In this exercise we ask at which strain along [1-100] under uniaxial stress the volume per atom of AlGa3O6 (R3) reaches 9.52 Å³, within 0.01 Å³. We answer it with MACE-MPA-0+D3(BJ) calculations in MACE. For this exercise, a calculation can be done at -2.4, -1.2, 0, +1.2 and +2.4 %, but not in between or beyond these values.

At 0 %, the first calculation gives 9.47 Å³.

The value so far is too low. Since stretching a crystal usually gives it more volume, the next setting should be +1.2 %. It gives 9.51 Å³. This meets the target of 9.52 Å³ within the tolerance, which took two runs in all.